At what pressure is the density of SnTe (rock salt) equal to 6.494 g/cm³, within 0.040 g/cm³? MACE-MPA-0 calculations in MACE give the answer. Calculations can be done at 0, 1.5, 3 and 6 GPa and at no other setting.

At 6 GPa the result is 7.066 g/cm³. The value so far is too high. Since pressure raises the density, the next setting is 1.5 GPa. It gives 6.487 g/cm³. This is within the tolerance of the target, so the search ends.